At which share of Hg replaced by Cd does the maximum zone-centre vibration frequency of HgTe (zinc blende) reach 148.1 cm⁻¹, within 0.2 cm⁻¹? Calculations with PBEsol in GPAW 26.7.0 answer this. Runs are available only at 0, 25, 50, 75 and 100 %.

Starting at 25 %, we obtain 144.8 cm⁻¹. Since the value is too low and one run leaves the direction open, we test 75 % and get 148.7 cm⁻¹. As the target falls between the results for 25 % and 75 %, the run at 50 % is next, with 148.1 cm⁻¹. That is within tolerance, so no further run is needed. The search took three runs.